### The biaxial strain in the (001) plane required for a chosen strain normal to the plane in CoNiSiGe (P2_1)

The strain normal to the plane of CoNiSiGe (P2_1) depends on the biaxial strain in the (001) plane. We seek the setting that gives -0.8 %, within 0.2 %, using calculations with WC in SIESTA 5.4.2. Calculations are available only at the following settings: -1.6, -0.8, +0.8 and +1.6 %.

The calculation at -1.6 %, our starting point, gives 1.8 %.

We know from physics that a crystal that is stretched in a plane usually gets thinner across it. With the present value too high, the appropriate next setting is -0.8 %, and the calculation there gives 0.9 %.

A linear estimate from the last two results places the target near +0.71 %. We therefore run at +0.8 %, the nearest setting available, and obtain -0.9 %.

This agrees with the target within the tolerance, and the search concludes.